Tuning the lattice parameter a of Mo (bcc) by share of Mo replaced by Nb

This memo records a search for the share of Mo replaced by Nb at which Mo (bcc) reaches a lattice parameter a of 3.3115 Å, give or take 0.0070 Å. All runs use PBE in VASP 6.6.1. Runs are available only at 0, 25, 50, 75 and 100 %.

Starting point: 50 %, with a result of 3.2270 Å. The result lies below the target. To see which way the value moves, I made a second run at 0 %. It comes out at 3.1624 Å. That step went the wrong way, so I switched to 75 % on the other side. It gives 3.2628 Å. Closer, but still short of the target. Going further, to 100 %, gives 3.3067 Å. That is within tolerance, so I stopped there.